## Finding a crystal with a set elastic constant C44 among crystals of two elements

Candidates: 10 crystals of two elements. Target elastic constant C44: 45.87 GPa, within 4.00 GPa. Method: AM05 in Quantum ESPRESSO, one candidate at a time. Earlier calculations supply the volume per atom for each candidate. The table below gives them.

| candidate | volume per atom (Å³) |
|---|---|
| Ir2Sb (antifluorite) | 17.88 |
| GaAs (zinc blende) | 22.77 |
| BP (zinc blende) | 11.57 |
| SnTe (rock salt) | 31.25 |
| WO3 (P4/nmm) | 14.05 |
| AlNi (CsCl type) | 11.68 |
| InP (zinc blende) | 25.62 |
| HfO2 (fluorite) | 10.64 |
| LiAg (CsCl type) | 15.11 |
| InN (rock salt) | 12.60 |

Earlier results cover crystals of two elements. In these, the elastic constant C44 is mostly lower where the volume per atom is larger. The search uses this as a guide.

1. AlNi is calculated first. It gives 134.12 GPa.
2. The value lies above the target. A candidate with a larger volume per atom is needed. GaAs, at 22.77 Å³, gives 55.17 GPa.
3. The linear estimate calls for a volume per atom near 24.08 Å³. The closest remaining candidate is InP, with 25.62 Å³. The result is 43.31 GPa.

This crystal meets the target of 45.87 GPa. The search stops.